# A crystal with a target volume per atom among crystals of space group P6_3/mmc that contain oxygen

Here 15 crystals of space group P6_3/mmc that contain oxygen are screened for a volume per atom of 12.28 Å³, within 0.20 Å³. The volume per atom of each candidate is computed separately with r2SCAN in VASP. For all candidates, the mean atomic mass is known in advance. It is listed in the following table.

| candidate | mean atomic mass (u) |
|---|---|
| ScBiO3 | 60.4 |
| BaTiO3 | 46.6 |
| LiGaO2 | 27.2 |
| Cs3AgO | 104.5 |
| NaGaO2 | 31.2 |
| ScAgO2 | 46.2 |
| AlCuO2 | 30.6 |
| SrHfO3 | 62.8 |
| NaInO2 | 42.5 |
| Zn4AlInO7 | 39.6 |
| ScInCd2O5 | 51.6 |
| MnPbO3 | 62.0 |
| CaRuO3 | 37.8 |
| YInCd2O5 | 56.5 |
| YAuO2 | 79.5 |

Among crystals of space group P6_3/mmc that contain oxygen, a higher mean atomic mass mostly goes with a larger volume per atom, as earlier results show. The search uses this to choose the next candidate.

The first candidate, Cs3AgO, gives 40.78 Å³.

Since the result lies above the target, a crystal with a lower mean atomic mass is taken next: LiGaO2, at 27.2 u, which gives 10.81 Å³.

A straight line through the last two results puts the target at a mean atomic mass of about 31.0 u. Of the crystals left, NaGaO2 comes nearest (31.2 u) and gives 12.29 Å³.

With this result, the target of 12.28 Å³ is met within the tolerance. The crystal sought has thus been found.